Which of 17 crystals that contain indium has a mean nearest-neighbour distance of 1.9318 Å, within 0.0500 Å? To answer this, the mean nearest-neighbour distance is calculated for one candidate at a time with r2SCAN in the unnamed plane-wave code. For every candidate, the mean atomic mass is known in advance:

```
candidate,structure,mean atomic mass (u)
Al3InN4,P3m1,31.5
LiInS2,Pna2_1,46.5
YSc8Ga2InN12,C2/m,36.3
Al3InAsP3,Pmm2,45.5
Al2GaInSbAs3,Cm,73.1
AlInP2,Pmn2_1,50.9
InCu4Au,F-43m,94.3
AlIn4N5,R3m,55.6
InNiCu,P3m1,79.0
In3Sn,C2/m,115.8
AlGaIn2S6,Cm,51.9
Ga3In3Sb2As2P2,Pmm2,84.1
YIn3,Cu3Au type,108.3
InPd6Sn,Fm-3m,109.0
Ba3In2Cl2O5,I4/mmm,66.0
In2Cu,P4/mmm,97.7
InMo6S8,R-3,63.1
```

Earlier results for crystals that contain indium show that those with a higher mean atomic mass mostly have a larger mean nearest-neighbour distance. This trend, which holds for crystals that contain indium, guides the choice of candidates. The search starts with Al2GaInSbAs3, which gives 2.4999 Å. Too high, so the search moves to a lower mean atomic mass. Al3InN4, at 31.5 u, yields 1.9105 Å. Being within the tolerance, this crystal satisfies the search, and no further candidates are examined.